To settle which pressure yields a lattice parameter a of 3.462 Å for Zr2Ge2TeO (P4mm), within 0.004 Å, a series of PBE calculations was run in CP2K. Because runs can only be performed at 0, 2.5, 5, 7.5 and 10 GPa, the question comes down to choosing among these settings.

At 0 GPa, the opening run comes out at 3.553 Å. So far the result is too high. Physics offers a guide here: pressure usually shortens the lattice parameters. Following that hint, the next run uses 2.5 GPa and yields 3.528 Å.

On a linear estimate, the target lies at about 9.1 GPa. The nearest setting that can be used is 10 GPa, and it gives 3.464 Å. That is within the tolerance, so the search ends there, after three runs.